The task is to find the strain along [010] under uniaxial stress at which the density of GaInO3 (Cm) reaches 6.05 g/cm³, within 0.01 g/cm³. Calculations with PBE in VASP answer this. Calculations are available only at -1, 0, +1 and +2 %.

A first calculation at 0 % yields 6.08 g/cm³. A result that is too high calls for a change of setting. The change is chosen because stretching a crystal usually lowers its density. +1 % is taken next. It yields 6.05 g/cm³. The result matches the target of 6.05 g/cm³ within the tolerance. No further run is needed.